We're looking among 10 crystals that contain tantalum for one with a density of states near the Fermi level of 0.72 states/eV per atom, give or take 0.01 states/eV per atom. Each candidate is calculated with rev-vdW-DF2 in Quantum ESPRESSO 7.5, one after the other. Here's the mean atomic mass of each candidate, known before we start.

```
candidate   structure  mean atomic mass (u)
TaSnSe4          P2/m                 102.6
TaPtSe4          P2/m                 115.3
TaWS4           P-6m2                  82.2
TaSnTe3Se        P3m1                 126.9
TaMoS4          P-6m2                  67.5
TaWSe2S2        P-6m2                  97.8
TaPtS4           P2/m                  84.0
Ta2Ge2SnC        P3m1                 106.3
TaMoTe2Se2       P3m1                 115.0
TaPt2Se4S2       P3m1                 105.7
```

Earlier results for crystals that contain tantalum show that those with a higher mean atomic mass mostly have a higher density of states near the Fermi level. That gives us a way to choose the next candidate.

The first candidate is TaWSe2S2, which gives 0.48 states/eV per atom. Since that's too low, we look for a higher mean atomic mass. For TaSnTe3Se the mean atomic mass is 126.9 u, and the result is 0.83 states/eV per atom. A linear estimate from the last two results points to a mean atomic mass of roughly 117.8 u. So we take TaPtSe4, whose mean atomic mass is 115.3 u, and get 0.55 states/eV per atom. So where does that leave us? Going by the results so far and the rule we used to steer the search, the crystal we want should have a mean atomic mass somewhere between 115.3 u and 126.9 u. None of the candidates we haven't tried yet falls in that window. The closest we got was TaSnTe3Se, at 0.83 states/eV per atom, so after three runs this is where the search ends without a match.